Calculations with MACE-MPA-0 in MACE 0.3.16 were used to find the biaxial strain in the (11-20) plane at which AlGaIn2O6 (P-6m2) attains a volume per atom of 11.51 Å³, within 0.02 Å³. Only the values -2, -1, 0, +1 and +2 % can be sampled in the calculations.

The calculation at -2 %, the first of the series, gave 11.40 Å³. Because stretching a crystal usually gives it more volume, a value that is too low indicates on which side the next setting should lie. Accordingly, 0 % was tried, with a result of 11.63 Å³.

By a linear estimate, the target is reached at about -1.0 %. The run at the nearest setting, -1 %, yielded 11.51 Å³. This lies within the tolerance, and the search was ended after three runs.